## Searching among crystals that contain gallium for a prescribed effective electron mass

Calculations with r2SCAN in GPAW are performed on one candidate at a time to find which of 13 crystals that contain gallium has an effective electron mass of 0.130 mₑ, within 0.010 mₑ. Prior to these calculations, the structures were relaxed with PBEsol. As a starting point, the band gap of each candidate, as determined in earlier calculations, is shown below.

| candidate | structure | band gap (eV) |
|---|---|---|
| ScGaO3 | R3m | 2.6 |
| Al2Ga4As5P | Cm | 1.5 |
| LuAl2GaO6 | R3 | 4.7 |
| Ga5In3N8 | Pm | 1.2 |
| GaAl3N4 | Cm | 4.2 |
| Ga3In2N5 | C2 | 1.1 |
| GaInO3 | R3m | 0.9 |
| GaIn2AsP2 | Cc | 1.1 |
| Al2GaBN4 | Pm | 4.3 |
| AlGa5As4P2 | P1 | 1.6 |
| Al2GaN3 | P-3m1 | 3.5 |
| Ga2HgS4 | I-4 | 2.2 |
| LuGa2BiO6 | P4/mmm | 2.6 |

The choice of candidates was guided by earlier results for crystals that contain gallium, according to which those with a larger band gap mostly show a larger effective electron mass.

For GaAl3N4, the first crystal calculated, the effective electron mass comes out as 0.283 mₑ. The value is too high, and Ga2HgS4, having a smaller band gap of 2.2 eV, is therefore examined. It gives 0.214 mₑ. This result is too high, so a crystal with a smaller band gap is taken next: Ga3In2N5, with a band gap of 1.1 eV. It gives 0.110 mₑ. A straight-line estimate through the latest two results gives a band gap of about 1.3 eV. Of the candidates not yet calculated, Ga5In3N8 lies nearest, at 1.2 eV, and yields 0.126 mₑ. The target of 0.130 mₑ is reached within the tolerance, and the search was completed after four runs with this crystal.